### Finding the pressure that gives Rb12IBr10Cl (C2/m) a chosen minimum direct gap

Which pressure gives Rb12IBr10Cl (C2/m) a minimum direct gap of 4.512 eV, within 0.030 eV? We find out by calculation with TPSS in Quantum ESPRESSO. Structure relaxation was done separately, with r2SCAN. Runs are available only at 0, 1.5, 3 and 4.5 GPa.

The starting point is 0 GPa. There the value is 4.117 eV.

The first run used an extreme setting. Its value is too low. Only settings on one side remain. The next run uses 3 GPa. It gives 4.497 eV.

This falls within the tolerance. No further runs are needed.